Finding the share of Sb replaced by Ge that sets the lattice parameter a of In3Sb2P (P3m1)

At what share of Sb replaced by Ge does the lattice parameter a of In3Sb2P (P3m1) reach 4.393 Å, to within 0.007 Å? We answer this with calculations using PBEsol in the unnamed code. The calculations can be carried out only at the following settings: 0, 5.56, 12.5 and 25 %.

We begin at 12.5 % and obtain 4.410 Å. We are above the target, but with only one point we cannot say which way to move. A run at 0 % gives 4.458 Å. The last step went the wrong way, so the next run is on the other side, at 25 %. It gives 4.373 Å. The neighbouring settings 12.5 % and 25 % give results on either side of the target of 4.393 Å, and neither is within the tolerance. Of the two, 12.5 % comes closer, with 4.410 Å. If the result varied linearly between them, the target would be reached at about 18.2 %.